## Solving for pressure at a prescribed lattice parameter c of SiO2 (P4_12_12)

Task: find the pressure at which SiO2 (P4_12_12) has a lattice parameter c of 6.478 Å (tolerance 0.050 Å). Method: PBEsol, in VASP 6.6.1. Runs can be made only at 0, 4, 8 and 12 GPa.

Starting at 0 GPa: 7.038 Å. It is known that pressure usually shortens the lattice parameters. With the value too high, the search moves to 8 GPa, which gives 6.191 Å. Estimate (straight line, last two runs): 5.3 GPa. Available setting closest to it: 4 GPa, with 6.447 Å. This is close enough to the target, and the search ends here after three runs.

The following table gives every run above, in chronological order.

| pressure (GPa) | c (Å) |
|---|---|
| 0 | 7.038 |
| 8 | 6.191 |
| 4 | 6.447 |